For Sn2Pb6Te3Se5 (Pm), the share of Te replaced by S was sought at which the formation energy equalled -0.4530 eV/atom to within 0.0040 eV/atom. The runs used PBEsol in VASP. The set of settings at which runs could be made was restricted to 0, 33.3, 66.7 and 100 %.

A first calculation was made at 0 %. The result was -0.4406 eV/atom. A value that was too high came from the first run, which had used the setting at the end of the range. The search therefore continued with 33.3 % on the only side left, and this run gave -0.4510 eV/atom. This met the tolerance, and no further runs were needed. In total, two runs were made.